On the biaxial strain in the (0001) plane needed for a given minimum direct gap in WMoTe4 (P-6m2)

For WMoTe4 (P-6m2), the aim is a minimum direct gap of 0.773 eV, within 0.010 eV, and the biaxial strain in the (0001) plane needed for it is sought through calculations with rev-vdW-DF2 in VASP 6.6.1. Runs could be performed at 0, +1, +2 and +3 % and at no other settings.

A first calculation at 0 % gives 0.924 eV. With the first run placed at the extreme end of the range and its result too high, the search could only move in one direction. +1 % was therefore tried next, giving 0.846 eV. Drawing a straight line through the last two results puts the target near +1.9 %, so the next run is at +2 %, the closest setting available. It gives 0.775 eV. The result falls within the tolerance, which concluded the search.

The runs described above are collected in the table below, in the order in which they were carried out.

```
strain (%),minimum direct gap (eV)
0,0.924
1,0.846
2,0.775
```